The task is to find the biaxial strain in the (0001) plane at which NaBiH6 (R-3) has an in-plane stress of 0.23 GPa, within 0.02 GPa. Calculations with MACE-MPA-0 in MACE provide the answer. You can run the calculation only at -1.5, -0.75, +0.75 and +1.5 %.

A first calculation at -0.75 % gives -0.11 GPa. The current value is too low. From physics we know that more stretching needs more tensile stress, so +0.75 % is the sensible next choice. It yields 0.12 GPa. A straight line through the last two runs reaches the target at about +1.47 %. The nearest available setting is +1.5 %, which gives 0.24 GPa. This lies within the tolerance, so the search stops.